# NiSi (Pnma): the pressure required for a specified lattice parameter c

We searched for the pressure that brought the lattice parameter c of NiSi (Pnma) to 5.188 Å, within 0.020 Å, using PET-OMAD-S calculations performed with UPET 0.3.1. The grid of settings comprised 0, 5, 10, 15 and 20 GPa only.

Starting at 0 GPa, we obtained 5.521 Å. The run so far had given a value that was too high. The next setting, 10 GPa, was taken on the side indicated because pressure usually shortens the lattice parameters. It yielded 5.307 Å.

The straight line through the previous two runs crossed the target at about 15.6 GPa. At 15 GPa, the setting nearest to this, the value was 5.200 Å. The value was within the tolerance, and the search was complete after three runs.